Among 11 crystals that contain lithium, the aim is to find one whose volume per atom equals 23.138 Å³ to within 0.600 Å³. Candidates are calculated one after another with r2SCAN in VASP.

For all candidates, the mean atomic mass is already available, as listed below.

```
candidate,structure,mean atomic mass (u)
LiGaSe2,Pna2_1,58.65
LiIn5Se8,F-43m,86.63
Li2MgSn,P6_3/mmc,39.22
Li2AgSbBr6,Fm-3m,72.29
CaLiGa,P-6m2,38.91
LiGaO2,Pna2_1,27.17
Li2AgSb,Cmcm,60.88
Li2GaRh,F-43m,46.63
LiInS2,R-3m,46.47
LiGaNi3Cu3,Amm2,55.42
Li2WSnO6,R3,41.24
```

For crystals that contain lithium, earlier results indicate that the mean atomic mass and the volume per atom mostly rise together: a higher mean atomic mass tends to accompany a larger volume per atom. The choice of candidates follows this.

The search starts with Li2AgSbBr6, whose volume per atom comes out as 33.895 Å³. Because the result is too high, Li2GaRh is calculated next. Its mean atomic mass of 46.63 u is lower, and it yields 13.143 Å³. From a linear estimate, the target corresponds to a mean atomic mass of about 58.99 u. The search continues with LiGaSe2, whose mean atomic mass of 58.65 u is nearest, and obtains 23.413 Å³. With this result the search for a crystal matching 23.138 Å³ is complete.